The lattice parameter a of Ta5CN4 (R-3m) as a function of pressure

Using VASP 6.6.1 with PBEsol, we search for the pressure giving Ta5CN4 (R-3m) a lattice parameter a of 3.1005 Å, within 0.0009 Å. The available settings are 0, 1.5, 3 and 4.5 GPa, and runs are limited to these.

At 3 GPa, the first result is 3.1032 Å. It is known that pressure usually shortens the lattice parameters. As the current value is too high, the search moves to 4.5 GPa and obtains 3.0988 Å. Closest to 3.1005 Å is 4.5 GPa, with 3.0988 Å, but it still lies outside the tolerance, as does its neighbour in the pair 3 GPa and 4.5 GPa. The target lies between their results. Drawing a straight line between them, it would be met at about 3.9 GPa.